The task is to find the strain along [0001] under uniaxial stress at which the Fermi velocity of Ru (hcp) reaches 6.931 ×10⁵ m/s, to within 0.010 ×10⁵ m/s. Calculations with PBEsol in VASP are used to answer it. Calculations can only be run at the following settings: -2, -1, 0, +1 and +2 %.

The initial run was made at 0 % and gave 7.001 ×10⁵ m/s. The value is above the target. With only one point the direction is unknown, so we tried -2 %, which gives 7.107 ×10⁵ m/s. On a linear estimate the target lies at roughly +1.3 %, so the next run was at +1 %. It gives 6.930 ×10⁵ m/s. That lies within tolerance, and no further runs are needed.

For reference, all runs are tabulated below in chronological order.

<table>
<tr><th>strain (%)</th><th>mean Fermi velocity (×10⁵ m/s)</th></tr>
<tr><td>0</td><td>7.001</td></tr>
<tr><td>-2</td><td>7.107</td></tr>
<tr><td>1</td><td>6.930</td></tr>
</table>